Among 12 crystals that contain indium, I'm looking for one whose band gap comes to 2.188 eV, within 0.100 eV. Method: HSE06+D3(BJ)-ATM in the unnamed plane-wave code, one candidate per run. The geometries used here were relaxed with PBE first.

Here is the known mean atomic mass for every candidate:

| candidate | structure | mean atomic mass (u) |
|---|---|---|
| Ca2In2O5 | Ima2 | 43.3 |
| Sc4InN5 | I4/mmm | 36.5 |
| In4SbN3 | P3m1 | 77.9 |
| AlInO3 | R3m | 38.0 |
| In4SbP3 | P3m1 | 84.2 |
| Sc3InN4 | P4/mmm | 38.2 |
| Sc3InN4 | P-6m2 | 38.2 |
| AlGaIn2O6 | Pm | 42.2 |
| Sc3In2N5 | I4/mmm | 43.5 |
| ScAl2InCd2O8 | Pm | 40.5 |
| In4SbAs3 | P3m1 | 100.7 |
| GaInSb2 | R3m | 107.0 |

For crystals that contain indium, previous results show the band gap is mostly smaller where the mean atomic mass is higher. We use this to pick the next candidate.

First candidate: ScAl2InCd2O8. Its band gap comes out at 3.014 eV.

That's too high, so next is a crystal with a higher mean atomic mass: Sc3In2N5, at 43.5 u. It gives 1.380 eV.

Too low. Going to a lower mean atomic mass, I picked AlGaIn2O6 (42.2 u), which gives 3.216 eV.

The result is above the target, so the next candidate should have a higher mean atomic mass. Ca2In2O5 has 43.3 u and comes out at 2.259 eV.

This crystal fits the target of 2.188 eV. The search ends here.